The task is to find a share of N replaced by C for Ta2N (P-31m). At that share of N replaced by C, the lattice parameter c should be 4.9179 Å, within 0.0010 Å. Calculations with PBEsol in the unnamed plane-wave code answer this. The settings at which a calculation may be performed are restricted to 0, 33.3, 66.7 and 100 %.

At 33.3 %, the first run yields 4.9038 Å. Too low so far. One point cannot show the trend. The next run is at 0 %, and it gives 4.9174 Å. This result is within the tolerance. In total the search used two runs.